Searching films that contain gallium for a given band gap

Task: search 11 films that contain gallium for a band gap of 3.110 eV within 0.060 eV, running PBE in VASP for one candidate at a time.

From earlier calculations, the candidates have the following values of mean nearest-neighbour distance.

```json
[
  {"candidate": "Al4GaSb2As3(11-20)", "crystal structure": "R3m", "film": "4.2 Å", "mean nearest-neighbour distance (Å)": 2.472},
  {"candidate": "Ga5AsP4(100)", "crystal structure": "Imm2", "film": "3.9 Å", "mean nearest-neighbour distance (Å)": 2.322},
  {"candidate": "GaBi(110)", "crystal structure": "zinc blende", "film": "6.8 Å", "mean nearest-neighbour distance (Å)": 2.787},
  {"candidate": "GaIn2Sb3(010)", "crystal structure": "Imm2", "film": "13.8 Å", "mean nearest-neighbour distance (Å)": 2.763},
  {"candidate": "AlGa2Sb2As(100)", "crystal structure": "Imm2", "film": "8.6 Å", "mean nearest-neighbour distance (Å)": 2.580},
  {"candidate": "AlGaAsN(11-20)", "crystal structure": "R3m", "film": "7.1 Å", "mean nearest-neighbour distance (Å)": 2.039},
  {"candidate": "Li2AlGaO4(010)", "crystal structure": "C2/m", "film": "5.8 Å", "mean nearest-neighbour distance (Å)": 1.866},
  {"candidate": "GaN(110)", "crystal structure": "–", "film": "8 Å, Ga at the surface", "mean nearest-neighbour distance (Å)": 1.922},
  {"candidate": "Ga2InSb2As(11-20)", "crystal structure": "P3m1", "film": "8.8 Å", "mean nearest-neighbour distance (Å)": 2.615},
  {"candidate": "Ga2InSb3(010)", "crystal structure": "Imm2", "film": "13.5 Å", "mean nearest-neighbour distance (Å)": 2.712},
  {"candidate": "Ga2InN3(010)", "crystal structure": "Imm2", "film": "15.0 Å", "mean nearest-neighbour distance (Å)": 1.976}
]
```

Earlier results for films that contain gallium show that a larger mean nearest-neighbour distance mostly goes with a smaller band gap. This guides the choice. Calculating GaIn2Sb3(010) first yields a band gap of 0.245 eV. This is too low, so a crystal with a smaller mean nearest-neighbour distance comes next: Li2AlGaO4(010), with a mean nearest-neighbour distance of 1.866 Å. It gives 3.114 eV. This is the one looked for. It agrees with 3.110 eV within the tolerance.